We want to find the biaxial strain in the (0001) plane that brings the density of CaAgAs (P-62m) to 5.950 g/cm³, with a tolerance of 0.010 g/cm³, using PBE+D3(BJ) calculations in CP2K 2026.2. Only the settings -1.6, -0.8, 0, +0.8 and +1.6 % are open to calculation, so the search proceeds over this list alone.

At 0 %, the starting point, the result is 5.915 g/cm³. At this stage the value is too low. It is known that stretching a crystal usually lowers its density, and so the setting -0.8 % should bring the value closer to the target. The run gives 5.977 g/cm³. Both neighbouring settings, -0.8 % and 0 %, miss the target of 5.950 g/cm³, one from each side, and neither comes within the tolerance. We therefore take the closer, -0.8 %, with 5.977 g/cm³. A linear estimate between the two results suggests that the target would be met at about -0.45 %, a setting not among those available.